I searched 10 crystals that contain boron for a formation energy of -0.408 eV/atom, with a tolerance of 0.040 eV/atom, calculating one candidate at a time with PET-OMAD-S in UPET 0.3.1.

Earlier calculations give the mean nearest-neighbour distance of each candidate, listed in the table below.

| candidate | structure | mean nearest-neighbour distance (Å) |
|---|---|---|
| AlIn2BP4 | Cm | 2.219 |
| Ga5BSb2N4 | P3m1 | 1.971 |
| TiVB2 | Amm2 | 2.031 |
| Al2InBN4 | Pm | 1.763 |
| B2PN | Pmn2_1 | 1.672 |
| AlB5N6 | P3m1 | 1.575 |
| In2BP3 | P3m1 | 2.258 |
| Al3Ga2BSb6 | P3m1 | 2.555 |
| AlIn4BP6 | P3m1 | 2.370 |
| TiAl2B6 | R-3m | 1.939 |

In earlier results for crystals that contain boron, the ones with a larger mean nearest-neighbour distance mostly had a higher formation energy, which is what I used here.

1. I started with Al3Ga2BSb6, which gives 0.059 eV/atom.
2. This is too high, so a crystal with a smaller mean nearest-neighbour distance is next: AlIn2BP4, with 2.219 Å. It gives -0.112 eV/atom.
3. The straight line through the last two points hits the target around a mean nearest-neighbour distance of 1.637 Å. B2PN is closest among the rest, with 1.672 Å, and gives -0.432 eV/atom.

This crystal is the one I was searching for.